Matching a prescribed Debye temperature within a set of crystals of space group P-6m2 that contain nitrogen

This section seeks, among 12 crystals of space group P-6m2 that contain nitrogen, one whose Debye temperature is 677 K within 5 K. Each candidate is calculated in turn with r2SCAN in the unnamed code.

Listed below is the mean atomic mass of each candidate, which is already known.

| candidate | mean atomic mass (u) |
|---|---|
| Nb2WCN2 | 68.28 |
| ZrMoN2 | 53.80 |
| HfNbN2 | 74.85 |
| ZrTaNb2N4 | 64.25 |
| HfMoN2 | 75.61 |
| TiMoN2 | 42.96 |
| Sc2GaN3 | 33.61 |
| ZrNb2MoN4 | 53.63 |
| TiNb2CN2 | 45.62 |
| Nb3MoN4 | 53.84 |
| VWN2 | 65.70 |
| VW3N4 | 82.31 |

Within crystals of space group P-6m2 that contain nitrogen, earlier results show that the Debye temperature is mostly lower where the mean atomic mass is higher. This tendency guides the selection.

A first calculation for TiNb2CN2 yields 713 K. Since the value is too high, a crystal with a higher mean atomic mass is chosen next. This is ZrNb2MoN4, with 53.63 u, and it gives 678 K. This crystal is therefore the one that was sought.